# Finding a crystal of a chosen shear modulus among crystals that contain aluminium

Among 10 crystals that contain aluminium, one with a shear modulus of 79.1 GPa, within 2.0 GPa, is to be found. Candidates are calculated one at a time with SevenNet-0 in SevenNet. Earlier calculations give the following values of volume per atom for the candidates.

```json
[
  {"candidate": "Al3NiPt", "structure": "P3m1", "volume per atom (Å³)": 15.13},
  {"candidate": "AlGaIn2As2P2", "structure": "Pm", "volume per atom (Å³)": 24.72},
  {"candidate": "AlNi12Si2Ge", "structure": "I4/mmm", "volume per atom (Å³)": 10.99},
  {"candidate": "AlIn4N5", "structure": "I4/mmm", "volume per atom (Å³)": 12.33},
  {"candidate": "AlIn2SbAs2", "structure": "Imm2", "volume per atom (Å³)": 29.63},
  {"candidate": "Al2Co", "structure": "P-3m1", "volume per atom (Å³)": 13.67},
  {"candidate": "Al2InB3N6", "structure": "P3m1", "volume per atom (Å³)": 8.97},
  {"candidate": "Al8Cu3Ir", "structure": "C2", "volume per atom (Å³)": 15.12},
  {"candidate": "Al2Cd3O6", "structure": "R3m", "volume per atom (Å³)": 12.97},
  {"candidate": "Al3Ga3In2N8", "structure": "Cm", "volume per atom (Å³)": 12.33}
]
```

Among crystals that contain aluminium, a larger volume per atom has mostly gone with a lower shear modulus in earlier results. The choice is guided by this.

1. AlIn2SbAs2 is calculated first. Its shear modulus comes out as 17.4 GPa.
2. Too low. Next comes Al3NiPt, whose volume per atom is smaller (15.13 Å³). Result: 38.0 GPa.
3. Below target, so the next candidate has a smaller volume per atom: Al2InB3N6 at 8.97 Å³, giving 77.5 GPa.

This crystal is the one sought, and the search ends.